# Finding the share of Ti replaced by Zr that gives TiNiGe (half-Heusler) its wanted lattice parameter a

This search asks at which share of Ti replaced by Zr TiNiGe (half-Heusler) reaches a lattice parameter a of 5.598 Å, within 0.010 Å. The unnamed code with r2SCAN+rVV10 supplies the values. Only the settings 0, 25, 50, 75 and 100 % are available for a run, and the search stays within them.

We start at 100 % and obtain 5.840 Å.

The search starts at the end of the available range, but the value there is too high. As a result, every remaining candidate lies on one side, and 75 % comes next. It yields 5.786 Å.

The direction is right, the step too small. At 50 %, further along, we obtain 5.729 Å.

The last step goes the right way but not far enough, so we move on to 25 %. It gives 5.668 Å.

Still not far enough, so the search moves further to 0 %, which gives 5.604 Å.

The result falls within the tolerance, which completes the search.